The strain along [001] under uniaxial stress at which the Fermi velocity of WGe2 (I4/mmm) attains 4.49 ×10⁵ m/s, within 0.02 ×10⁵ m/s, was located by means of PW91 calculations in FLEUR. The crystal structures used in these calculations had previously been relaxed with PBEsol. Runs are available at -1.5, -0.75, 0, +0.75 and +1.5 % and at no other settings.

We began at +0.75 %, which yielded 4.70 ×10⁵ m/s. The value is too high, and one point alone does not indicate the direction of the trend. A second run at +1.5 % gave 4.79 ×10⁵ m/s. From a linear estimate through the last two runs, the target should be reached at roughly -1.00 %. At -0.75 %, the closest accessible setting, the value was 4.54 ×10⁵ m/s. The last two results, joined by a straight line, point to about -1.20 %. A calculation at the nearest available setting, -1.5 %, gave 4.48 ×10⁵ m/s. The result is within the tolerance, and no further runs were needed. In total the search took four runs.